**Finding the strain along [0001] under uniaxial stress that gives GaInP2 (P3m1) a chosen density**

Here we search for one setting. What strain along [0001] under uniaxial stress brings the density of GaInP2 (P3m1) to 4.488 g/cm³? We accept any result within 0.004 g/cm³. The runs use VASP with r2SCAN. Our choice is limited to -1, 0, +1 and +2 %. Any other setting is outside what we can compute.

The first run is at +2 %. It gives 4.405 g/cm³.

We are too low at the moment. Recall that stretching a crystal usually lowers its density. This points us to +1 %, which gives 4.433 g/cm³.

Fit a straight line to the last two points. The target falls at roughly −1.0 %. So we run at −1 %, the nearest setting. We get 4.487 g/cm³.

That is within the tolerance, so the search ends.